We look for the biaxial strain in the (0001) plane at which the minimum direct gap of KNbO3 (R3m) reaches 3.639 eV within 0.010 eV, and answer this with SCAN calculations in VASP. The available settings are -1, 0, +1 and +2 %, and no others.

We start at 0 % and obtain 3.733 eV. This lies above the target, and a single run does not show which way to go, so we make a second run at +1 %, which gives 3.814 eV. A linear estimate from the last two runs places the target near -1.2 %. We run at -1 %, the closest setting available, and obtain 3.633 eV. The result meets the target within the tolerance, and the search stops after three runs.

For reference, the table below collects every run from the preceding paragraphs in chronological order.

\begin{tabular}{lr}
\hline
strain (\%) & minimum direct gap (eV) \\
\hline
0 & 3.733 \\
1 & 3.814 \\
-1 & 3.633 \\
\hline
\end{tabular}